**Choosing a crystal with a set mean nearest-neighbour distance from a group of crystals of space group Pm**

This search looked for a crystal among 8 crystals of space group Pm with a mean nearest-neighbour distance of 2.491 Å, within 0.030 Å. The mean nearest-neighbour distance was computed one candidate at a time, with SevenNet-0+D3(BJ) in SevenNet. Before the search began, the mean atomic mass of each candidate was known. It is given below.

\begin{tabular}{lr}
\hline
candidate & mean atomic mass (u) \\
\hline
In4CuAg3S8 & 69 \\
Zr2TiPb3O9 & 66 \\
SiGeSn2O8 & 39 \\
MgZn3O4 & 36 \\
TaNbO5 & 51 \\
Mo4Te3Se5 & 97 \\
Ga3InAs4 & 78 \\
GeSn3Se7S & 84 \\
\hline
\end{tabular}

The choice was guided by earlier results for crystals of space group Pm, in which a higher mean atomic mass was mostly found together with a larger mean nearest-neighbour distance. The search began with Mo4Te3Se5. Its mean nearest-neighbour distance came out as 2.570 Å. This was too high, so a crystal with a lower mean atomic mass was chosen next: GeSn3Se7S, whose mean atomic mass was 84 u. It gave 2.625 Å. The result for GeSn3Se7S moved away from the target, against the rule of thumb, which showed that the mean atomic mass was not all that mattered. The search continued. To bring the value down, a candidate with a lower mean atomic mass was needed. The choice was Ga3InAs4, at 78 u, and its result was 2.479 Å. Since this was close enough to 2.491 Å, this crystal was the one looked for and the search ended after three runs.